The question was at which biaxial strain in the (010) plane the mean nearest-neighbour distance of NaScMn4As4 (C2/m) reached 2.459 Å, within 0.001 Å. We answered it with PBEsol calculations in VASP. The available settings were -1, 0, +1 and +2 %. No others could be used.

We started at 0 %. The result was 2.465 Å. The current value was too high. The next step followed from the fact that stretching a crystal usually moves its atoms apart. We chose -1 %. It gave 2.459 Å. This was within the tolerance. The search stopped.